**A crystal of specified surface energy from films that contain tellurium**

Target: a surface energy of 0.81 J/m² within 0.02 J/m², among 12 films that contain tellurium. Each candidate is calculated in turn with PBE in SIESTA 5.4.2.

For each candidate, the mean nearest-neighbour distance from earlier calculations is as follows.

```
candidate,crystal structure,film,mean nearest-neighbour distance (Å)
Ga2Te5(100),I4/m,3.9 Å,2.73
InTe(110),rock salt,15.6 Å,3.11
ZnTe(10-10),wurtzite,3.8 Å,2.66
CdTe(110),rock salt,10.7 Å,2.98
IrTe2(10-11),CdI2 type,8.6 Å,2.64
PtTeS(11-20),P3m1,7.7 Å,2.47
Pb2TeS(110),P4/mmm,9.5 Å,3.03
CoTe2(110),Pa-3,8.9 Å,2.53
Zn4CdTe5(100),I-4m2,4.4 Å,2.65
Hg2TeSe(11-20),P3m1,4.6 Å,2.68
AlCuTe2(110),I-42d,6.5 Å,2.61
MgTe(10-10),P6_422,6.5 Å,2.75
```

Among films that contain tellurium, those with a larger mean nearest-neighbour distance have mostly had a lower surface energy in earlier results, and the choice of candidates follows this.

1. Starting with Ga2Te5(100) gives 0.31 J/m².
2. Too low, hence a smaller mean nearest-neighbour distance. PtTeS(11-20), at 2.47 Å, gives 0.85 J/m².
3. A straight line through the last two points calls for a mean nearest-neighbour distance of about 2.49 Å. CoTe2(110), whose mean nearest-neighbour distance is 2.53 Å, comes nearest and gives 0.60 J/m².

Mean nearest-neighbour distance of the wanted crystal, as inferred from the results and the search rule: between 2.47 Å and 2.53 Å. No untried candidate lies in this range, so the search stops here. The closest value, 0.85 J/m², belongs to PtTeS(11-20).